This entry seeks the share of Li replaced by Au at which CsLi3S2 (P-3m1) has a band gap of 3.8 eV. A deviation of 0.1 eV is accepted. The runs use mBJ in VASP. Before these calculations, all structures were relaxed with PBE. Only the settings 0, 33.3, 66.7 and 100 % are available for runs.

Starting at 100 % gives a value of 3.0 eV.

The first setting tried was the outermost one available. The value it produced was too low. Only one direction is left open. The next run uses 66.7 % and returns 3.1 eV.

The value moved toward the target without reaching it. The next setting is 33.3 %. It yields 3.8 eV.

This lies within the tolerance, and the search ends.